Selecting crystals that contain hafnium by minimum direct gap

Which of 10 crystals that contain hafnium has a minimum direct gap of 3.92 eV, within 0.10 eV? The minimum direct gap is calculated with PBEsol in Quantum ESPRESSO, one candidate at a time.

The following values of mean nearest-neighbour distance come from earlier calculations on the candidates.

| candidate | mean nearest-neighbour distance (Å) |
|---|---|
| HfSi3C4 (R3m) | 1.919 |
| HfSiO4 (I-4m2) | 1.830 |
| NaHfCuN2 (P-4m2) | 2.199 |
| Hf3SiO8 (Immm) | 1.906 |
| HfO2 (P4_2/mnm) | 2.079 |
| HfSn2O6 (I4/mmm) | 2.195 |
| HfSnPb2O6 (P4/mmm) | 2.207 |
| HfTiO4 (P2/c) | 1.945 |
| HfSnO4 (P2_1/m) | 2.040 |
| MgHfO3 (R3c) | 2.035 |

Among crystals that contain hafnium, a larger mean nearest-neighbour distance has mostly gone with a smaller minimum direct gap in earlier results. The choice of the next candidate relies on this, within crystals that contain hafnium only.

A first calculation for MgHfO3 yields 5.22 eV. This is too high, so a crystal with a larger mean nearest-neighbour distance is next: HfSn2O6, with 2.195 Å. It gives 1.01 eV. A straight line through the last two results puts the target at a mean nearest-neighbour distance of about 2.084 Å. HfO2 comes nearest among those left (2.079 Å) and gives 3.92 eV. With this result the crystal meets the target of 3.92 eV, after three runs in all.